Using TPSS in VASP, we go through 11 elemental crystals one by one, looking for a Young's modulus of 139 GPa within 10 GPa.

The table below lists the volume per atom for each candidate, taken from earlier calculations.

```
candidate  structure  volume per atom (Å³)
Sb             Pm-3m                 29.62
Rh               fcc                 13.75
Ge             Pm-3m                 18.36
W                bcc                 15.99
Pd               fcc                 14.88
Au               fcc                 17.46
Ir               fcc                 14.34
Bi             Pm-3m                 34.45
Ta               bcc                 17.89
Ti               fcc                 16.98
Al               fcc                 16.13
```

Past results for elemental crystals point the way: a larger volume per atom has mostly come with a lower Young's modulus, and the choice follows from that.

First up is Ir, with a Young's modulus of 582 GPa. Being too high, this points towards a larger volume per atom. The candidate Sb, with a volume per atom of 29.62 Å³, gives 59 GPa. Too low a value calls for a smaller volume per atom. The candidate Ge, with 18.36 Å³, is calculated next and gives 55 GPa. This time the rule of thumb did not hold: Ge took us further from the target. So the volume per atom is not all that matters here. The search goes on. Since the value was too low, the next candidate needed a smaller volume per atom. Pd, at 14.88 Å³, was run and gave 141 GPa. So this is the one, and no further candidates need checking.